### Screening of crystals of space group I4_1/amd for density

Which of 9 crystals of space group I4_1/amd has a density of 5.8 g/cm³, within 0.2 g/cm³? To answer this, the density is calculated for one candidate at a time with WC in GPAW 26.7.0. Listed below is the mean atomic mass of each candidate, known before the search.

| candidate | mean atomic mass (u) |
|---|---|
| TiO2 | 27 |
| HfO2 | 70 |
| SnO2 | 50 |
| LiInO2 | 38 |
| Cu2PbO2 | 73 |
| LiSbS2 | 48 |
| SrCu2O2 | 49 |
| Sb | 122 |
| ZrO2 | 41 |

Among crystals of space group I4_1/amd, a higher mean atomic mass has mostly gone with a higher density in earlier results. The choice of candidate follows this. The search starts with LiSbS2, whose density is found to be 4.1 g/cm³. Since the result falls short of the target, the next candidate is Cu2PbO2, with a higher mean atomic mass of 73 u. Its result is 8.3 g/cm³. From a straight line through the two latest points, a mean atomic mass of about 58 u is expected to meet the target. Next comes SnO2, whose mean atomic mass of 50 u is the closest available, with a result of 6.1 g/cm³. According to a linear estimate from the last two results, the target corresponds to a mean atomic mass of about 47 u. The nearest remaining candidate is SrCu2O2, at 49 u, which yields 5.7 g/cm³. In total four runs were needed to find the crystal that was looked for.